Using PBEsol in VASP, we will search for the share of Se replaced by Te at which the formation energy of AlCuSeS (P-4) comes to -0.56 eV/atom, allowing a deviation of 0.01 eV/atom. You cannot pick any value you like here. Runs are possible at 0, 25, 50, 75 and 100 %, and at no other settings.

As a first run, we take 100 %. This gives -0.51 eV/atom. With the first run at the end of the range and its value too high, the settings on one side are all that is left. The run with 50 % gives -0.61 eV/atom. A straight line through the last two runs reaches the target at about 75 %. The nearest available setting is 75 %, which gives -0.56 eV/atom. Since this lies within the tolerance, no further runs are needed.